Search among crystals that contain tin for a given maximum zone-centre phonon frequency without LO shift

One candidate at a time, the maximum zone-centre phonon frequency without LO shift of 10 crystals that contain tin is calculated with SevenNet-0+D3(BJ) in SevenNet 0.13.0 until one lies within 10.00 cm⁻¹ of 746.84 cm⁻¹.

For every candidate, the known mean atomic mass is given in the following table.

<table>
<tr><th>candidate</th><th>mean atomic mass (u)</th></tr>
<tr><td>In4SiSnO10 (Amm2)</td><td>47.9</td></tr>
<tr><td>ZnSnO2 (I4mm)</td><td>54.0</td></tr>
<tr><td>Mg4Zr2SiSnN8 (P1)</td><td>33.7</td></tr>
<tr><td>MgZnSn2O6 (R3)</td><td>42.3</td></tr>
<tr><td>ZnSn7O8 (Cm)</td><td>64.0</td></tr>
<tr><td>CaHf2SnO6 (Amm2)</td><td>61.2</td></tr>
<tr><td>HfPtSnSe6 (P3m1)</td><td>107.3</td></tr>
<tr><td>Zn2GeSnO6 (R3)</td><td>41.8</td></tr>
<tr><td>BaSr2MgSn2O8 (P-3m1)</td><td>50.2</td></tr>
<tr><td>Ti2SiSnO8 (Imm2)</td><td>30.9</td></tr>
</table>

In earlier results for crystals that contain tin, the maximum zone-centre phonon frequency without LO shift is mostly lower where the mean atomic mass is higher. This is used to choose the next candidate.

A first calculation, for HfPtSnSe6, yields a maximum zone-centre phonon frequency without LO shift of 208.18 cm⁻¹. Too low. Next comes In4SiSnO10, whose mean atomic mass is lower, at 47.9 u, and its result is 780.84 cm⁻¹. Linear estimation from the last two results suggests a mean atomic mass of about 51.4 u. With 50.2 u, BaSr2MgSn2O8 is the nearest candidate left. It yields 743.91 cm⁻¹. The target of 746.84 cm⁻¹ is met by BaSr2MgSn2O8, at 743.91 cm⁻¹, after three runs.